Finding the right pressure for a chosen volume per atom in ScRu (CsCl type)

For ScRu (CsCl type), the aim is a volume per atom of 15.609 Å³, within 0.040 Å³. The question is what pressure gets there, and PBEsol calculations in GPAW 26.7.0 answer it. Here the choice is restricted: a run can be set up at 0, 2, 4, 6 and 8 GPa, but nowhere else.

To begin with, a calculation at 0 GPa yields 15.889 Å³. It is well established that pressure lowers the volume per atom. Given that the current value is too high, 4 GPa is the natural next choice, and it yields 15.505 Å³.

By a linear estimate from the last two runs, the target lies near 2.9 GPa. The run at 2 GPa, the nearest setting available, gives 15.691 Å³. The search ends without a match. The settings 2 GPa and 4 GPa are neighbours, and the target of 15.609 Å³ lies between their results, yet neither comes within the tolerance. The closer of the two is 2 GPa, with 15.691 Å³, and a straight line between the two results reaches the target at about 2.9 GPa.